## The band gap of crystals that contain nitrogen: a search for a given value

Among 11 crystals that contain nitrogen, a crystal with a band gap of 1.8 eV within 0.2 eV is sought. The candidates are calculated one after another with PBE+D3(BJ) in PySCF. The geometries used here had been obtained beforehand by relaxation with PBEsol. Each candidate's mean atomic mass, already known, is given in the table below.

```
candidate    structure  mean atomic mass (u)
GaAlN2          P4/mmm                  31.2
AlN           wurtzite                  20.5
InN           wurtzite                  64.4
GaN           wurtzite                  41.9
GaInN2            P3m1                  53.1
GaN          rock salt                  41.9
Ga3AlN4          Pm-3m                  36.5
GaAl3N4          Pm-3m                  25.8
BN         zinc blende                  12.4
AlN          rock salt                  20.5
AlBN2            P-4m2                  16.5
```

For crystals that contain nitrogen, it is known from earlier results that the band gap is mostly smaller where the mean atomic mass is higher. This relation served as a guide in the search.

A value of 1.0 eV is found for the first candidate, GaAlN2. To raise the result, a crystal with a lower mean atomic mass is selected: GaAl3N4 (25.8 u). Its calculation yields 1.8 eV. This crystal meets the target within the tolerance and is thus the one being looked for.